The aim is to find the biaxial strain in the (001) plane at which the c-axis lattice thermal conductivity at 300 K of ZnSnP2 (I-42d) equals 36 W/(m K) to within 1 W/(m K). Calculations were performed with PBEsol in VASP. Calculations are available only at -1, 0, +1 and +2 %.

The first run, at +1 %, gives 38 W/(m K). Since the result exceeds the target and one run does not indicate the direction, a second calculation was made at 0 %. It yields 41 W/(m K). A straight line through the last two runs reaches the target at about +1.7 %. The nearest available setting is +2 %, which gives 35 W/(m K). This is within the tolerance, and the search ends after three runs.